### Finding the share of P replaced by As at which Ni2P (P-62m) reaches a chosen density

Suppose we need Ni2P (P-62m) with a density of 8.5 g/cm³, within 0.1 g/cm³. Which share of P replaced by As achieves this? Calculations with PBEsol in VASP will tell. Calculations are available only at the following settings: 0, 33.3, 66.7 and 100 %.

At 100 %, the first result is 8.8 g/cm³. Our first choice was an extreme setting, and it produced a value that is too high. Only one side of the range is left to search. Running 33.3 % gives 8.1 g/cm³. Fitting a straight line to the last two results puts the target at roughly 71 %. Running at 66.7 %, the nearest setting, gives 8.4 g/cm³. With this result inside the tolerance, the search ends after three runs.